## LiMnO2 (Fddd): the biaxial strain in the (001) plane required for a prescribed minimum direct gap

Calculations at the RPBE level in SIESTA were used to locate the biaxial strain in the (001) plane at which LiMnO2 (Fddd) attains a minimum direct gap of 1.22 eV, to within 0.01 eV. The geometries were taken from earlier relaxations performed with PBEsol. Runs can be carried out only at -2.25, -1.5, -0.75 and 0 %, with no intermediate settings.

At 0 %, the initial run returns 1.18 eV.

With the first run placed at one end of the range of settings and its result too low, all remaining candidates lie on a single side. Among them, -0.75 % comes next, and it gives 1.22 eV.

Since this is within the tolerance, the search is complete after two runs.